This search goes through 9 crystals of four elements, calculating one Young's modulus at a time with MACE-MPA-0+D3(BJ) in MACE, until one comes within 6.00 GPa of 95.18 GPa. From earlier calculations, the candidates have the following values of formation energy.

| candidate | structure | formation energy (eV/atom) |
|---|---|---|
| Y2Sc2InN5 | I4mm | -1.501 |
| ZnBe3Te3S | R3m | -0.437 |
| Ba2YNbO6 | P4/mmm | -3.215 |
| Bi2Sb2Te3Se3 | Cm | -0.260 |
| MgZnCd2O4 | Cm | -1.639 |
| In7As2P3N2 | Cm | -0.061 |
| Sb4AsTe4Br | Cm | -0.168 |
| ScInCu2O4 | C2/m | -1.865 |
| LaLuAl2O6 | P-3m1 | -3.406 |

We can narrow the search with a trend seen in earlier results for crystals of four elements: those with a higher formation energy mostly have a lower Young's modulus.

First, we calculate MgZnCd2O4. The result is 71.80 GPa.

Too low. The next choice is ScInCu2O4, with a lower formation energy of -1.865 eV/atom, and it yields 98.83 GPa.

With a result this close to 95.18 GPa, this crystal is the answer, found after two runs.